## Finding the biaxial strain in the (0001) plane at which BiOF (R-3m) reaches a target band gap

Target: a band gap of 2.909 eV for BiOF (R-3m), with a tolerance of 0.007 eV. We vary the biaxial strain in the (0001) plane and calculate each case with PBEsol in VASP 6.6.1. The settings we can actually compute are -3.6, -2.4, -1.2 and 0 %, and no others.

Run one, at 0 %: 2.921 eV.

The first run used an end of the available range and gave a value above the target. Only settings on one side remain, so −2.4 % is run next. It gives 2.856 eV.

Since −2.4 % and 0 % bracket the target, the next run is at −1.2 %, between them: 2.887 eV.

Between −1.2 % and 0 %, which are neighbours, the result passes through 2.909 eV. Still, neither run is within the tolerance. We report 0 % as the closest, at 2.921 eV. A straight line between the two points gives about −0.4 % for the target.